## A search through point defects in crystals that contain zinc for a wanted maximum gap near the Fermi level

Which of 12 point defects in crystals that contain zinc has a maximum gap near the Fermi level of 2.681 eV, within 0.060 eV? To answer this, the maximum gap near the Fermi level was calculated one candidate at a time using PBEsol in Quantum ESPRESSO 7.5. The following table summarises the distance to the site's neighbours of each candidate as known from earlier calculations.

```
candidate   crystal structure                                                             defect  mean distance to neighbours (Å)
MgZnCdO3                 P3m1                                          N-doped, cell of 24 atoms                           2.2128
MgZnTe2                  P3m1                                                           16.7% As                           2.5941
Na2MgZnAs2              P-4m2  Ag-doped, −2% biaxial strain in the (001) plane, cell of 24 atoms                           2.7961
ZnSiN2                   R-3m                                         Ga-doped, cell of 28 atoms                           2.1949
MgZnGe2O6                  R3                                         In-doped, cell of 40 atoms                           2.0984
ZnPdP4                     Pc                                         Cu-doped, cell of 24 atoms                           2.5184
MgZn2S3                   R3m                                         Cu-doped, cell of 24 atoms                           2.2902
MgZn3O4                  P3m1                                         Cl-doped, cell of 32 atoms                           2.3607
ScZnGaO4                  R3m                                          F-doped, cell of 28 atoms                           2.2666
SrZn2P2                 P-3m1                                         Si-doped, cell of 30 atoms                           2.4437
ScZnInO4                  R3m                                                           14.3% Li                           2.1060
CdZnS2                   P3m1                                         Br-doped, cell of 36 atoms                           2.7309
```

Among point defects in crystals that contain zinc, previous results suggest that when the distance to the site's neighbours is larger, the maximum gap near the Fermi level is mostly smaller, so this relation was used to select candidates.

1. The search begins with MgZnTe2 with 16.7% As, for which the calculation gives 1.034 eV.
2. Because the last result is too low, In-doped MgZnGe2O6 was taken next, as its distance to the site's neighbours of 2.0984 Å is smaller, and the calculation gives 2.644 eV.

That is within the tolerance, which identifies this crystal as the one being searched for.